This search looks for the pressure that gives TaAl3 (I4/mmm) a lattice parameter a of 3.79 Å, within 0.01 Å. All runs use r2SCAN in the unnamed plane-wave code. Runs can only be done at the following settings: 0, 3, 6 and 9 GPa.

The first result, at 3 GPa, is 3.81 Å. So far the result is too high. The physics helps here: pressure usually shortens the lattice parameters. Following that, we go to 9 GPa, which gives 3.77 Å. The last two runs, joined by a straight line, point to about 6.0 GPa. So we take 6 GPa, the closest available setting, which gives 3.79 Å. With that, the result is inside the tolerance and no further runs are needed.